For ScIn3O6 (R3) we ask which share of In replaced by Ga gives a volume per atom of 11.001 Å³ within 0.100 Å³. The answer comes from a series of WC calculations carried out in GPAW. Keep in mind that runs are possible only at 0, 33.3, 66.7 and 100 %.

We begin with 100 %, which gives 10.352 Å³.

With the first run at one end of the range giving too low a value, the search can only continue toward the other end. The next step is 66.7 %, which yields 10.939 Å³. With this, we are within the tolerance of the target, and no further runs are needed.